Using LDA in CP2K 2026.2, we determine at which pressure the density of MoSeS (R3m) comes to 6.343 g/cm³, within 0.020 g/cm³. The data set covers the settings 0, 1, 2, 3 and 4 GPa and no others.

Run one is made at 4 GPa. It gives 6.722 g/cm³. Because pressure raises the density, a result that is too high tells us which side to search on. The next run uses 3 GPa and gives 6.641 g/cm³. A straight line through the last two runs reaches the target at about -0.7 GPa. The nearest available setting is 0 GPa, which gives 6.330 g/cm³. This is close enough to 6.343 g/cm³ to stop, after three runs in total.